## A worked search: ionisation energy across films that contain selenium

We have 11 films that contain selenium and want one whose ionisation energy is 5.9 eV, give or take 0.1 eV. The ionisation energy is calculated with VASP at the TPSS level, one crystal at a time. Note for beginners: the structures were not relaxed with the same method. That step was done beforehand with PBEsol.

Earlier calculations give the band gap for every candidate, as shown here.

```
candidate	crystal structure	film	band gap (eV)
BiSbTe2Se(010)	Cm	4.3 Å	1.3
Cd3TeSe2(11-20)	P3m1	8.8 Å	1.5
In2Se3(110)	Imm2	11.6 Å	1.4
Ti2SeO3(001)	–	9 Å, Se at the surface	1.7
BeCdSeS(11-20)	R3m	3.9 Å	3.1
CdSe(110)	zinc blende	12.9 Å	1.4
GeSnTeSe(110)	P4mm	5.9 Å	0.9
GeSe2(010)	Fdd2	9.8 Å	1.2
Pb3SeS2(10-10)	P-3m1	3.7 Å	0.9
Pb2SeS(110)	P4/mmm	6.0 Å	1.4
Zn2SeS(11-20)	R3m	7.8 Å	2.4
```

We can use earlier results for films that contain selenium here: those with a larger band gap mostly have a higher ionisation energy, so this guides the choice. First, Pb3SeS2(10-10): the calculation gives 4.3 eV. Too low. Following the rule of thumb, we move to a larger band gap and try Ti2SeO3(001) (1.7 eV), which gives 6.7 eV. We are above the target, so we go to GeSe2(010), whose band gap is smaller at 1.2 eV. This gives 5.7 eV. The last two results define a straight line that reaches the target at a band gap of about 1.3 eV. BiSbTe2Se(010), with 1.3 eV, is the closest of the remaining crystals, and it gives 4.8 eV. The result for BiSbTe2Se(010) has moved away from the target, against the rule of thumb, so band gap is not all that counts. We carry on with the search. Since the value is too low, we look for a larger band gap. In2Se3(110) has 1.4 eV, and its result is 5.9 eV. That falls within the tolerance, so the search among the crystals is complete.